# Setting the maximum zone-centre phonon frequency without LO shift of VS2 (single layer) by varying the biaxial strain in its plane

The aim is the biaxial strain in its plane at which VS2 (single layer) has a maximum zone-centre phonon frequency without LO shift of 427 cm⁻¹, to within 1 cm⁻¹. Calculations use PBE in VASP. Runs are restricted to 0, +1, +2 and +3 %, and the search is confined to these settings.

First, +2 %: the run gives 410 cm⁻¹.

Too low, but the direction is not yet clear from a single run. A second run at +3 % gives 401 cm⁻¹.

By a straight line through the last two runs, the target lies at about +0.1 %. Taking the nearest setting, 0 %, the result is 427 cm⁻¹.

This is within the tolerance. The search is complete after three runs.